# Determination of the strain along [001] under uniaxial stress yielding a specified mean nearest-neighbour distance for AlIn5P6 (Cm)

Calculations with MACE-MPA-0 in MACE were used to find the strain along [001] under uniaxial stress at which AlIn5P6 (Cm) attains a mean nearest-neighbour distance of 2.512 Å, within 0.001 Å. Only the values -3, -2, -1 and 0 % can be sampled in the calculations.

The search was begun at 0 %, where 2.516 Å was obtained. The result up to this point was too high. This, together with the fact that stretching a crystal usually moves its atoms apart, led to -2 % being calculated next, and 2.507 Å was obtained. By a linear estimate, the target is reached at about -0.9 %. The run at the nearest setting, -1 %, yielded 2.512 Å. This result is within the tolerance, so the search was concluded.

The runs described above are listed in the following table in the order in which they were performed.

```
strain (%),mean nearest-neighbour distance (Å)
0,2.516
-2,2.507
-1,2.512
```